# Search over biaxial strain in the (001) plane for a target volume per atom of TaC (rock salt)

A search was made for the biaxial strain in the (001) plane that brought the volume per atom of TaC (rock salt) to 10.82 Å³, within 0.03 Å³, using calculations with PBEsol in VASP 6.6.1. The calculations were restricted to -1.6, -0.8, 0, +0.8 and +1.6 %, and no other settings were available.

The first run, at 0 %, gave 10.97 Å³.

The current value was too high, and because stretching a crystal usually gives it more volume, the search turned to the side this implied. At -0.8 % the result was 10.81 Å³.

The value was within the tolerance, so the search concluded after two runs.